**Finding the biaxial strain in the (0001) plane that gives GaSb (wurtzite) a chosen maximum zone-centre phonon frequency without LO shift**

The question is this. At what biaxial strain in the (0001) plane does the maximum zone-centre phonon frequency without LO shift of GaSb (wurtzite) reach 220.0 cm⁻¹, within 0.5 cm⁻¹? We answer it with PET-OMAD-S+D3(BJ) calculations in UPET. Bear in mind that the runs are limited to -1, -0.5, 0, +0.5 and +1 %.

To begin, we take +0.5 %. This yields 222.3 cm⁻¹.

That is too high. A second point is needed to see the trend. At +1 % the value is 219.8 cm⁻¹.

The result falls within the tolerance. No further runs are needed.

To hit 220.0 cm⁻¹ exactly, one would need about +0.960 %, by interpolation between the runs.